At what strain along [010] under uniaxial stress does the transverse strain of SrZrO3 (Pnma) reach -0.15 %, within 0.03 %? We answer this with rigid-ion Morse calculations in LAMMPS 22 Jul 2025. Only a fixed set of settings can be run: -1.5, -0.75, +0.75 and +1.5 %.

First run: at +1.5 %, we get -0.32 %.

With the value too low, we look to what we know: a crystal that is stretched in one direction usually shrinks across it. This points to +0.75 %, which gives -0.16 %.

The search ends here, after two runs, since this result meets the target within the tolerance.